Determination of the thickness of a film with (010) faces that sets the density of states near the Fermi level of MoSi2C3 (Imm2)

For MoSi2C3 (Imm2), the thickness of a film with (010) faces is varied until the density of states near the Fermi level equals 0.14 states/eV per atom within 0.01 states/eV per atom. Each run uses r2SCAN in VASP. The geometries had been relaxed with PBEsol before the present calculations. Runs are possible only at the following settings: 4.8, 9.6, 14.4 and 19.2 Å.

Starting point: 19.2 Å, with a result of 0.35 states/eV per atom. The first run used the outermost setting and gave a value that is too high. Only settings on one side remain, so the next run uses 9.6 Å. It gives 0.32 states/eV per atom. The value approached the target but did not reach it. The next setting, 4.8 Å, lies further on and gives 0.14 states/eV per atom. The result matches 0.14 states/eV per atom within the tolerance. The search ends here.